At which strain along [110] under uniaxial stress does the volume per atom of InS (I4/mcm) reach 23.07 Å³, within 0.01 Å³? I answer this with LDA calculations in VASP 6.6.1. I could only run the calculations at -2.25, -1.5, -0.75 and 0 %.

My first run is at 0 % and yields 23.22 Å³. The value so far is too high. Since stretching a crystal usually gives it more volume, I moved to −0.75 %, which gave 23.15 Å³. Drawing a straight line through the last two results, I expect the target at about −1.61 %. At −1.5 %, the nearest setting, I get 23.08 Å³. This is within the tolerance, so I stopped after three runs.